Candidates: 10 crystals that contain palladium. Target Fermi velocity: 6.150 ×10⁵ m/s, within 0.200 ×10⁵ m/s. Method: RPBE in GPAW 26.7.0, one candidate at a time. These calculations start from structures relaxed with PBEsol.

The table below gives the known mean atomic mass of each candidate.

| candidate | mean atomic mass (u) |
|---|---|
| CoPd (WC type) | 83 |
| NiPdPtRu (Pmmm) | 115 |
| MnNiPdPt (Pmmm) | 104 |
| PdBi (NiAs type) | 158 |
| PdPtSnSb (P3m1) | 135 |
| CuAgPdBi (P3m1) | 122 |
| MnCoNiPd (Pmm2) | 70 |
| NiPdSiGe (P4mm) | 66 |
| PdTe (NiAs type) | 117 |
| CoNiPdPt (Pmmm) | 105 |

Earlier results cover crystals that contain palladium. In these, the Fermi velocity is mostly higher where the mean atomic mass is higher. The search uses this as a guide.

The first candidate is CoPd. Its Fermi velocity comes out at 3.417 ×10⁵ m/s. Too low. PdTe, with a higher mean atomic mass of 117 u, comes next. It yields 6.050 ×10⁵ m/s. PdTe gives 6.050 ×10⁵ m/s. This meets the target, after two runs.